The aim is to find the pressure at which the lattice parameter c of Mg4HfSiO8 (C2/m) reaches 5.91 Å within 0.01 Å. Each run uses PBE in VASP. Only the settings 0, 4, 8, 12 and 16 GPa are available for calculation.

Run 1 is at 0 GPa and gives 6.02 Å. The last result was too high. The relevant physical fact is that pressure usually shortens the lattice parameters. Accordingly, 8 GPa was chosen next. This run gave 5.94 Å.

A linear estimate gives about 11.0 GPa. The nearest setting that can be used is 12 GPa. It gives 5.91 Å. The deviation from 5.91 Å is within the tolerance. In total, the search took three runs.